We require a crystal, from 11 crystals that contain yttrium, whose elastic constant C33 is 94.96 GPa (tolerance 10.00 GPa). Each candidate is calculated in turn with VASP at the PBEsol level.

For each candidate, the mean nearest-neighbour distance from previous calculations is tabulated below.

| candidate | structure | mean nearest-neighbour distance (Å) |
|---|---|---|
| YV2InO8 | I-4 | 1.82 |
| NaYSe2 | R-3m | 2.88 |
| YAsO4 | I4_1/amd | 1.81 |
| YScN2 | I4_1/amd | 2.27 |
| YTlS2 | R-3m | 2.84 |
| YClO | P4/nmm | 2.49 |
| Y2ScGaN4 | P-42m | 2.09 |
| YGaO3 | R32 | 2.06 |
| KYMgN2 | P-4m2 | 2.40 |
| YScN2 | P4/nmm | 2.24 |
| YB2 | P6/mmm | 2.16 |

For crystals that contain yttrium, previous results indicate that the elastic constant C33 is mostly lower where the mean nearest-neighbour distance is larger. The choice of the next candidate follows this trend. The first calculation, for YV2InO8, yields 205.21 GPa. Since the value is too high, the search moves to a larger mean nearest-neighbour distance and takes Y2ScGaN4 (2.09 Å), which yields 132.76 GPa. The last two results, joined by a straight line, point to a mean nearest-neighbour distance of about 2.23 Å. YScN2 (P4/nmm), with 2.24 Å, is the closest remaining candidate and gives 372.64 GPa. Contrary to the rule of thumb, YScN2 (P4/nmm) took the value further from the target, which shows that more than the mean nearest-neighbour distance is involved. Since the value is too high, the search moves to a larger mean nearest-neighbour distance and takes YTlS2 (2.84 Å), which yields 90.40 GPa. This crystal meets the requirement, and no further candidates need checking.